This section searches 9 crystals that contain titanium for one with a minimum direct gap of 2.319 eV, to within 0.090 eV. Candidates are calculated one at a time with BLYP in VASP 6.6.1. All structures entering these calculations had previously been relaxed with PBE. The table below lists the candidates together with their mean atomic mass, which is already known.

| candidate | structure | mean atomic mass (u) |
|---|---|---|
| ZrTiPb2O6 | I4mm | 64.9 |
| ZrTiPb2O6 | P4/mmm | 64.9 |
| TiSiC2 | P6_3mc | 25.0 |
| HfTiPb2O6 | P4/mmm | 73.7 |
| Cs3TiF7 | P4/mbm | 52.7 |
| HfTi2GeO8 | P422 | 39.6 |
| HfTi2RuO8 | P422 | 41.9 |
| TiSnPb2O6 | P4/mmm | 67.7 |
| Ti3Si3N8 | P-6 | 24.3 |

For crystals that contain titanium, it is known from earlier results that the mean atomic mass and the minimum direct gap mostly rise together: those with a higher mean atomic mass tend to have a larger minimum direct gap. This served as a guide in choosing.

For TiSiC2, the first candidate, the minimum direct gap is 1.274 eV.

Since the result lies below the target, the next candidate should have a higher mean atomic mass. This is HfTi2RuO8, with 41.9 u, and its calculation gives 0.389 eV.

The calculation for HfTi2RuO8 departs from the expected trend and moves away from the target. This indicates that other factors besides the mean atomic mass play a part. The search continues with the remaining candidates. With the result too low, TiSnPb2O6 is chosen next for its higher mean atomic mass of 67.7 u. It gives 2.333 eV.

This crystal therefore meets the target of 2.319 eV, and no further candidates need to be examined.